Selecting from crystals of space group P2/m that contain sulfur by formation energy

Among 9 crystals of space group P2/m that contain sulfur, one with a formation energy of -0.5627 eV/atom, within 0.0100 eV/atom, is sought. Candidates are calculated one at a time with PBE in Quantum ESPRESSO. For all candidates the mean atomic mass is known beforehand:

```
candidate	mean atomic mass (u)
Pb4Te2SeS	149.38
Pb6SeS5	123.54
Nb2S5	49.44
Hg4Te2SeS	146.07
PdPtS2	91.41
MgSnPb4S6	97.01
ZrHfNb2S8	59.33
Pb4TeSeS2	137.44
Pb6Te2SeS3	139.46
```

Earlier results for crystals of space group P2/m that contain sulfur show that those with a higher mean atomic mass mostly have a higher formation energy. This guides the choice.

1. For Pb6Te2SeS3, the first candidate, the formation energy is -0.4726 eV/atom.
2. This is more than the target, which points toward a lower mean atomic mass. Pb6SeS5, with 123.54 u, gives -0.5572 eV/atom.

That meets the target of -0.5627 eV/atom, and the search stops after two runs.